# Finding the share of Y replaced by Sc that gives YCu (CsCl type) a chosen density of states near the Fermi level

We want to find the share of Y replaced by Sc at which the density of states near the Fermi level of YCu (CsCl type) comes to 0.829 states/eV per atom, to within 0.005 states/eV per atom, and use PBE calculations in the unnamed code for this purpose. It is worth keeping in mind that the runs are limited to a fixed set of settings, namely 0, 25, 50, 75 and 100 %.

The first run, at 75 %, gives 0.806 states/eV per atom.

We are below the target, and with only one run the way forward is not clear. At 50 % the value is 0.789 states/eV per atom.

That step went in the wrong direction. A run on the other side, at 100 %, yields 0.830 states/eV per atom.

This result is close enough to the target of 0.829 states/eV per atom, and the search stops after three runs.

An interpolation between the runs suggests that the value would be exactly 0.829 states/eV per atom at about 99.0 %.